A Fermi velocity of 7.307 ×10⁵ m/s, within 0.100 ×10⁵ m/s, is wanted from one of 11 crystals that contain carbon. Calculations with RPBE in SIESTA test the candidates one after another. The structures were relaxed beforehand with PBE.

We already have the mean atomic mass for all candidates. The table lists it.

```
candidate,mean atomic mass (u)
Nb2SiC (R-3m),56.5
TiMoC (P3m1),51.9
V2BC (P4/mmm),31.2
In2TeC (R-3m),92.3
TaVC2 (R-3m),64.0
V2PC (P4/mmm),36.2
V2CN (P4/mmm),32.0
TaWC2 (R-3m),97.2
ScVC2 (R-3m),30.0
SiC (rock salt),20.0
TaMoC2 (R-3m),75.2
```

For crystals that contain carbon, earlier results show that a higher mean atomic mass mostly goes with a higher Fermi velocity. This guides the choice. The first candidate is TaMoC2. Its Fermi velocity comes out as 5.625 ×10⁵ m/s. Since the value is too low, the next candidate has a higher mean atomic mass. That is TaWC2, with 97.2 u. Its result is 7.339 ×10⁵ m/s. That matches the target of 7.307 ×10⁵ m/s. The search ends here.